Tuning the lattice parameter a of LaSb (rock salt) by share of Sb replaced by Bi

The target is a lattice parameter a of 6.4736 Å for LaSb (rock salt), with a tolerance of 0.0050 Å. The setting varied is share of Sb replaced by Bi, and each point is calculated with PBEsol in VASP. Runs are restricted to 0, 25, 50, 75 and 100 %, with no intermediate settings possible.

At 50 %, the first calculation yields 6.5011 Å. The value is above the target. To see the direction of change, the next run is at 75 %, which gives 6.5266 Å.

A linear estimate from the last two points gives about 23 %. The closest setting available, 25 %, gives 6.4752 Å. The tolerance is met, and the search concludes.